### Finding the thickness of a film with (10-10) faces that gives ZnTe (wurtzite) the wanted ionisation energy

The question here is at which thickness of a film with (10-10) faces the ionisation energy of ZnTe (wurtzite) reaches 5.192 eV, within 0.009 eV. Calculations with PBE in VASP are used to answer it. The available settings are limited to 3.8, 7.5, 11.3 and 15.1 Å, and no runs are possible between or beyond them.

The first run, at 11.3 Å, gives 5.213 eV. The result is too high. To see which way to move, a second run is made at 3.8 Å, giving 5.416 eV. The value moved away from the target, so the search continues on the other side, at 15.1 Å. It gives 5.190 eV. That result is close enough to 5.192 eV, and the search stops.